# Screening crystals of space group P3m1 that contain copper for a desired c-axis product of resistivity and mean free path

Calculations with PBE in VASP 6.6.1 are used to find, among 14 crystals of space group P3m1 that contain copper, a crystal with a c-axis product of resistivity and mean free path of 15.0 ×10⁻¹⁶ Ω m², within 0.7 ×10⁻¹⁶ Ω m². The candidates are treated one at a time.

The volume per atom of each candidate is known from earlier calculations and is listed in the following table.

| candidate | volume per atom (Å³) |
|---|---|
| AlNiCu | 12.569 |
| AlCo2Cu | 12.078 |
| CoCuPd | 12.963 |
| AlCoCu | 12.481 |
| Al3CoCu | 14.252 |
| GaCu | 14.649 |
| AlCuPt | 14.405 |
| In3CoCu | 18.795 |
| CuAgSnBi | 23.087 |
| InCuAuSn | 21.233 |
| Ga3CoCu | 14.591 |
| AlCu | 14.021 |
| CuAuPd3Sn | 16.189 |
| Hf2AlCu | 18.690 |

Earlier results for crystals of space group P3m1 that contain copper show that those with a larger volume per atom mostly also have a larger c-axis product of resistivity and mean free path. This tendency guides the choice of candidates here.

The calculation for AlCoCu, taken first, gives 10.6 ×10⁻¹⁶ Ω m². The result is below the target, which points to a crystal with a larger volume per atom. For GaCu, with a volume per atom of 14.649 Å³, the value obtained is 10.2 ×10⁻¹⁶ Ω m². Against the expected tendency, GaCu takes the value further from the target. Evidently, the volume per atom does not determine the outcome on its own. Since the result falls short of the target, the next candidate is chosen with a larger volume per atom. This is CuAuPd3Sn, with a volume per atom of 16.189 Å³, and its calculation yields 14.6 ×10⁻¹⁶ Ω m². With this result, the crystal sought has been found, the target of 15.0 ×10⁻¹⁶ Ω m² having been met after three runs.